We look for the biaxial strain in the (0001) plane that brings the volume per atom of Sb2Te2S (P3m1) to 27.9 Å³ (tolerance 0.1 Å³), calculating with PBE+D3(BJ) in VASP. The available settings are -3.6, -2.4, -1.2 and 0 %, and no others.

At 0 %, the result is 28.5 Å³.

The value so far is too high. Since stretching a crystal usually gives it more volume, the next setting to try is -1.2 %. It gives 28.1 Å³.

The direction is right but the step was too short. Going further, to -2.4 %, gives 27.8 Å³.

Good enough. The search is finished.